The question is which of 15 crystals of three elements has a band gap of 0.442 eV, within 0.070 eV. The band gap is calculated for one candidate at a time with LDA in GPAW. Structural relaxation preceded the calculations and was carried out with PBE. The table below gives the known mean atomic mass of every candidate.

| candidate | structure | mean atomic mass (u) |
|---|---|---|
| AlCo2Ir | P4/mmm | 84.27 |
| NaNbO3 | cubic perovskite | 32.78 |
| InCuO2 | R-3m | 52.59 |
| Mg3Se2S | P-6m2 | 43.82 |
| Ga3As2P | Imm2 | 65.00 |
| Ni8SiGe3 | P-6m2 | 59.63 |
| CaPd2Ge2 | I4/mmm | 79.64 |
| TiNbAl4 | Amm2 | 41.45 |
| ScInN2 | P3m1 | 46.95 |
| HfGe3F10 | Pmmm | 41.88 |
| MnNiGe | P6_3/mmc | 62.09 |
| B2SbN | R3m | 39.35 |
| MgSnAs2 | R3m | 73.21 |
| GaIn3P4 | P-43m | 67.26 |
| YCrO3 | R-3c | 37.78 |

Among crystals of three elements, a higher mean atomic mass has mostly gone with a smaller band gap in earlier results, and the choice is made accordingly. The search begins with HfGe3F10. Its band gap is 2.606 eV. The value lies above the target. Choosing a higher mean atomic mass, the next candidate is AlCo2Ir at 84.27 u, giving 0.000 eV. A straight line through the last two results places the target at a mean atomic mass of about 77.08 u. Of the remaining candidates, CaPd2Ge2 comes nearest (79.64 u), and it gives 0.000 eV. The value lies below the target. Choosing a lower mean atomic mass, the next candidate is MgSnAs2 at 73.21 u, giving 0.000 eV. The result falls short of the target. The next candidate is therefore Ga3As2P, whose mean atomic mass is lower at 65.00 u. Its result is 0.436 eV. Since this crystal matches the target of 0.442 eV, the search concludes with it.